The aim is to find which of 9 films that contain phosphorus has a minimum direct gap of 1.782 eV, within 0.060 eV. The minimum direct gap is calculated for one candidate at a time with PBE+D4 in CP2K. Earlier calculations give the following values of mean nearest-neighbour distance for the candidates.

```
candidate,crystal structure,film,mean nearest-neighbour distance (Å)
In3SbP2(010),Imm2,13.1 Å,2.603
P3N5(100),Imm2,5.2 Å,1.578
GaP(110),zinc blende,11.5 Å,2.341
Cd2AsP(010),–,"8 Å, P at the surface",2.467
In5As2P3(110),–,"10 Å, As at the surface",2.555
In5P3N2(110),–,"10 Å, N at the surface",2.345
InP(110),–,"10 Å, P at the surface",2.541
BP(11-20),wurtzite,11.2 Å,1.911
In5Sb2P3(110),–,"10 Å, Sb at the surface",2.579
```

Earlier results for films that contain phosphorus show that a larger mean nearest-neighbour distance mostly goes with a smaller minimum direct gap. This tendency guided the choice of candidates.

For the first candidate, BP(11-20), the minimum direct gap comes out as 1.623 eV. The result lies below the target, so P3N5(100), whose mean nearest-neighbour distance is smaller at 1.578 Å, is calculated next. It yields 1.751 eV. As the result lies within the tolerance, the search ended with this crystal.